**Identifying a crystal with a target transverse speed of sound among crystals that contain zirconium**

The task was to identify which of 13 crystals that contain zirconium has a transverse speed of sound of 2.48 km/s within 0.06 km/s. The transverse speed of sound was computed successively for individual candidates with SevenNet-l3i5 in SevenNet.

The known values of the mean atomic mass for the candidates are given in the following table.

| candidate | structure | mean atomic mass (u) |
|---|---|---|
| Zr3P4 | I-43d | 56.8 |
| ZrHfSn2O8 | Pm | 52.9 |
| BaCaZr2O6 | Pmm2 | 45.6 |
| ZrTaN2 | P-6 | 75.0 |
| ZrHfWN3 | P3m1 | 82.6 |
| ZrO2 | fluorite | 41.1 |
| ZrNbO4 | R-3m | 41.4 |
| Y4Zr3HfO14 | R-3m | 46.9 |
| ZrNbPb2O6 | P4/mmm | 69.5 |
| Li4ZrS3O | Cmc2_1 | 25.7 |
| Sr2ZrHfO6 | P4mm | 54.1 |
| Ba3Zr2HfO9 | Cmmm | 61.1 |
| SrZrAg2Te4 | Cmm2 | 113.1 |

Earlier results for crystals that contain zirconium show that those with a higher mean atomic mass mostly have a lower transverse speed of sound. This trend was used to guide the choice among the candidates.

We began with BaCaZr2O6, for which the transverse speed of sound is 3.42 km/s. Since the result is too high, ZrNbPb2O6, whose mean atomic mass is higher at 69.5 u, was calculated next, giving 2.69 km/s. Linear estimation from the two most recent results points to a mean atomic mass of about 76.4 u. Among the remaining crystals, ZrTaN2, with 75.0 u, is closest and gave 3.22 km/s. The value for ZrTaN2 departs further from the target, against the expected trend, so the mean atomic mass evidently does not determine the outcome alone. With the value above the target, the search moved to SrZrAg2Te4, a crystal with a higher mean atomic mass (113.1 u), which gives 1.35 km/s. A straight line through the two most recent results meets the target at a mean atomic mass near 90.1 u. The nearest remaining candidate, ZrHfWN3 with 82.6 u, gives 2.44 km/s. As this value matches the target within the tolerance, the search ends with this crystal, after five runs in total.